Here we look for the biaxial strain in the (001) plane at which the density of Zn10TeSe8S (Cm) equals 5.44 g/cm³, within 0.01 g/cm³, based on PBEsol calculations in VASP. Runs are available only at the following settings: -3, -2, -1 and 0 %.

The first calculation is done at 0 % and comes out at 5.31 g/cm³. The value so far is too low. Since stretching a crystal usually lowers its density, the next setting to try is -2 %, and it gives 5.44 g/cm³. This result is close enough to the target of 5.44 g/cm³, and the search stops after two runs.